Among 8 crystals of space group P-6m2, a crystal with a minimum direct gap of 0.9 eV, within 0.1 eV, was sought. Candidates were calculated one after another with PBE+D3 in CP2K 2026.2. Before the search, the volume per atom of every candidate was available from earlier work, and these values were tabulated as follows.

| candidate | volume per atom (Å³) |
|---|---|
| GaS | 21.645 |
| Al2SeS | 23.333 |
| AlBAsN | 15.776 |
| GaSe | 25.250 |
| Ga2SeS | 23.639 |
| InSe | 30.156 |
| SrCaO2 | 15.556 |
| GaTe | 31.306 |

For crystals of space group P-6m2, a larger volume per atom had mostly coincided with a smaller minimum direct gap in earlier results, so candidates were selected with this in mind. First, GaS was calculated, with a result of 1.3 eV. As the result lay above the target, Ga2SeS was taken next for its larger volume per atom of 23.639 Å³, and it gave 0.9 eV. The search therefore ended with this crystal, which came within the tolerance of the target.